Using PBE in VASP, we search for the strain along [001] under uniaxial stress that brings the Fermi velocity of TiSi (Cmmm) to 4.142 ×10⁵ m/s, accepting any result within 0.008 ×10⁵ m/s. The setup allows runs at -2.4, -1.6, -0.8 and 0 % only, and nothing in between.

A first run at -0.8 % yields 4.263 ×10⁵ m/s. Too high, and with one run we do not know in which direction to change the setting. The second run, at -1.6 %, gives 4.207 ×10⁵ m/s.

A linear estimate from the two most recent runs gives about -2.53 %. The nearest available setting is -2.4 %, which yields 4.139 ×10⁵ m/s. The value is within the tolerance, and we stopped the search at this point, after three runs in total.